### Search over biaxial strain in the (0001) plane for a target minimum direct gap in Ca3WO6 (R-3)

At which biaxial strain in the (0001) plane does the minimum direct gap of Ca3WO6 (R-3) come to 3.706 eV, within 0.009 eV? Calculations with r2SCAN in VASP give the answer. Results can be looked up for the settings -2, -1, 0, +1 and +2 %, but not for any intermediate setting.

The search begins with a run at 0 %. The result is 3.771 eV. This value is too high. With only one run we cannot tell in which direction to move, so we try +2 % next and get 3.685 eV. The target lies between the results at 0 % and +2 %, so the next run is at +1 %, between the two. It gives 3.729 eV. The target of 3.706 eV lies between the results for +1 % and +2 %, two neighbouring settings, and neither comes close enough. The best available is +2 % at 3.685 eV. Interpolating linearly between them puts the target at roughly +1.5 %.